Which of 10 crystals of space group Pmn2_1 that contain nitrogen has a density of 4.70 g/cm³, within 0.30 g/cm³? To answer this, the density was calculated for one candidate at a time with PBE in VASP 6.6.1. The table that follows gives the mean atomic mass of each candidate, known in advance.

```
candidate  mean atomic mass (u)
TaNbCN                    74.97
In2PN                     68.66
Nb2VN3                    46.46
TiNbN                     51.59
Ga2AsN                    57.09
Li2AlCuN2                 22.07
ZrVN                      52.06
VW2N3                     76.77
Li2AlAuN2                 44.31
NbMoCN                    53.72
```

For crystals of space group Pmn2_1 that contain nitrogen, earlier results indicate that the density is mostly higher where the mean atomic mass is higher. This relation was used to choose candidates.

1. The first candidate is Nb2VN3, with a calculated density of 7.54 g/cm³.
2. The value lies above the target. The search therefore moves to Li2AlCuN2, whose mean atomic mass of 22.07 u is lower, and obtains 3.82 g/cm³.
3. Since the value falls short, a candidate with a higher mean atomic mass comes next. That is Li2AlAuN2 (44.31 u), which gives 6.10 g/cm³.

At the end of the search, no candidate matched. The results so far, combined with the rule that guided the selection, narrow the expected mean atomic mass to values between 22.07 u and 44.31 u. No candidate left untried falls within these bounds. The closest result, 3.82 g/cm³, was obtained for Li2AlCuN2 over three runs in total.